Which of 13 films that contain nitrogen has a density of states near the Fermi level of 0.90 states/eV per atom, within 0.02 states/eV per atom? Candidates are calculated one at a time with PBE in VASP.

For each candidate, the mean nearest-neighbour distance is already known from earlier calculations and is shown in the table.

| candidate | crystal structure | film | mean nearest-neighbour distance (Å) |
|---|---|---|---|
| ZrTi5N6(100) | C2/m | 13.0 Å | 2.096 |
| ZrTi2N3(001) | Immm | 18.6 Å | 2.122 |
| Hf2PN(11-20) | R-3m | 6.8 Å | 2.274 |
| TiVW2N2(100) | Imm2 | 4.2 Å | 2.088 |
| Ti2N(100) | rutile | 12.4 Å | 2.059 |
| HfTiVN3(010) | Imm2 | 4.4 Å | 2.098 |
| ZrHf5N6(100) | C2/m | 9.7 Å | 2.206 |
| Ta2NbCN2(010) | Amm2 | 9.2 Å | 2.058 |
| TaN(10-10) | – | 8 Å, Ta at the surface | 2.094 |
| Ti2Mo2CN(100) | Imm2 | 6.3 Å | 2.024 |
| VN(11-20) | P6_3/mmc | 5.5 Å | 1.924 |
| Zr2TiN3(110) | I4/mmm | 6.8 Å | 2.156 |
| Nb2WCN2(010) | Amm2 | 4.4 Å | 2.127 |

Earlier results for films that contain nitrogen show that those with a larger mean nearest-neighbour distance mostly have a lower density of states near the Fermi level. This was used to guide the choice. The first calculation is for Ti2Mo2CN(100) and gives 1.04 states/eV per atom. The value exceeds the target. Next is TiVW2N2(100), whose mean nearest-neighbour distance is larger, at 2.088 Å. The result is 0.85 states/eV per atom. A straight line through the last two results puts the target at a mean nearest-neighbour distance of about 2.071 Å. Of the candidates left, Ti2N(100) comes nearest, with 2.059 Å, and it gives 0.89 states/eV per atom. Since the result agrees with 0.90 states/eV per atom, this crystal is the one that was looked for.